Which pressure gives Al3Pt2 (P-3m1) a volume per atom of 15.20 Å³, to within 0.07 Å³? We find out by calculating with PBE in VASP 6.6.1. We can only run calculations at 0, 4, 8, 12 and 16 GPa, so those are the settings we have to work with.

We start at 8 GPa and get 15.54 Å³. Right now we are too high. Here the physics helps: pressure lowers the volume per atom. That points us to 12 GPa, which gives 15.23 Å³. That falls inside the tolerance around the target, and we are done after two runs.